## Finding a wanted electronic permittivity among crystals that contain carbon

Which of 12 crystals that contain carbon has an electronic permittivity of 3.292, within 0.200? We calculate the electronic permittivity one candidate at a time with PBEsol in Quantum ESPRESSO 7.5.

For each candidate, the band gap is known from earlier calculations and appears below.

```
candidate,band gap (eV)
BiCN2F (Cmcm),1.5
Ca2MgC3N6 (C2/m),3.6
SiC3 (P-4m2),1.1
Sr2SiCN4 (C2/m),1.5
CaC2 (I4/mmm),1.0
GeC (zinc blende),1.5
Zn3SiGe2C3S3 (P31m),1.4
Si3SnC4 (P-43m),1.7
Al2CO (P-6m2),1.8
CO2 (P4_32_12),6.5
NaCO2 (P2_1/c),3.4
AlIn2Si3C3N3 (P31m),2.3
```

For crystals that contain carbon, earlier results suggest a simple guide: a larger band gap usually comes with a lower electronic permittivity.

1. Our first calculation is for AlIn2Si3C3N3, and it gives an electronic permittivity of 6.741.
2. We need to come down, so we try a larger band gap: Ca2MgC3N6 at 3.6 eV, which gives 3.465.

That lies close enough to 3.292, so this is the crystal the search was meant to find.